Tuning the transverse strain of Cu3Ag3N2 (P-4m2) through the strain along [110] under uniaxial stress

Using VASP with PBE, runs at several settings were made to find the strain along [110] under uniaxial stress at which the transverse strain of Cu3Ag3N2 (P-4m2) is -0.60 %, within 0.06 %. Only the settings -1.5, -0.75, +0.75 and +1.5 % were available for the runs.

Starting at -1.5 %, the calculation returns 0.63 %. Physics gives a clear hint here: a crystal that is stretched in one direction usually shrinks across it. With the value too high, the next setting to try was +0.75 %, and it produced -0.31 %. The last two runs give a straight line that meets the target at roughly +1.44 %, and the run at the closest available setting, +1.5 %, gives -0.62 %. As this falls within the allowed deviation from -0.60 %, the search stopped here, having taken three runs in total.